The aim of this search is to find the thickness of a film with (0001) faces at which the density of states near the Fermi level of Ti4Al3 (P6_3/m) reaches 1.7 states/eV per atom, within 0.1 states/eV per atom. The question is answered with SG4 calculations in VASP. Before these calculations, the structures were relaxed with a different method, r2SCAN. For this question, the available settings are 4.5, 6.7, 9 and 11.2 Å. Runs at any setting in between cannot be made.

At 11.2 Å, the first run gives a value of 1.0 states/eV per atom. With the first run at an extreme setting and its value too low, all remaining choices lay on one side. Of these, 6.7 Å was taken next. Its result was 1.2 states/eV per atom.

The direction of the last step was right, but its size was not sufficient. At 4.5 Å, further along, the calculation gives 1.7 states/eV per atom. At 4.5 Å, the value of 1.7 states/eV per atom satisfies the target, so the search ends here, having required three runs.